### Finding the strain along [0001] under uniaxial stress that gives TiSi2C3 (P3m1) a set minimum direct gap

At which strain along [0001] under uniaxial stress does TiSi2C3 (P3m1) reach a minimum direct gap of 1.23 eV, within 0.01 eV? PBEsol calculations in VASP answer this. The search is restricted to the settings -3, -2, -1 and 0 %.

First, at -3 %, the result is 1.36 eV.

Since the first run, at an end setting, already gave a value that is too high, only one side is left. Next: -1 %, giving 1.27 eV.

A linear estimate puts the target at about -0.1 %, so 0 % is next and gives 1.23 eV.

This is within the tolerance of the target, so the search ends.